Among 15 crystals that contain silicon, I looked for one with an effective hole mass of 2.40 mₑ, give or take 0.10 mₑ. Each candidate was calculated separately with PBEsol in GPAW 26.7.0. For the geometries, I used structures that had already been relaxed with PBE, a different method. These are the minimum direct gap values from earlier calculations, one per candidate:

| candidate | minimum direct gap (eV) |
|---|---|
| Si2GeCO8 (C2) | 4.42 |
| Si3N4 (P6_3/m) | 4.32 |
| Si2GeSnO8 (P2/m) | 2.08 |
| SiSnC2 (P-4m2) | 1.96 |
| Si7Sn (I-42m) | 0.54 |
| SiPSe3 (P2_1/c) | 1.32 |
| Si3GeO8 (C2) | 4.64 |
| Si5GeC6 (P3m1) | 3.01 |
| HfTiSi8C10 (Cm) | 0.94 |
| Si7Ge (I-42m) | 0.59 |
| YNbSi2O8 (I-4m2) | 2.67 |
| Si2GeCO8 (P3) | 4.11 |
| SiGe3S8 (C2) | 1.92 |
| SnSiO4 (P6_3) | 2.97 |
| Cu2HgSiS4 (I-4) | 0.53 |

What helps here is that, in earlier results for crystals that contain silicon, a larger minimum direct gap has mostly come with a larger effective hole mass. So the minimum direct gap can guide which one to check.

SiPSe3 comes first, at 1.42 mₑ.

Since the result is below the target, I picked a crystal with a larger minimum direct gap, SnSiO4 with 2.97 eV, and got 3.02 mₑ.

A straight line through the last two results puts the target at a minimum direct gap of about 2.33 eV. Of the candidates left, Si2GeSnO8 is closest (2.08 eV), and it gives 1.35 mₑ.

Drawing a straight line through the previous two points, the target should be near a minimum direct gap of 2.64 eV. The nearest remaining candidate is YNbSi2O8, at 2.67 eV, which gives 2.43 mₑ.

This one meets the target of 2.40 mₑ, so the search ends here after four runs.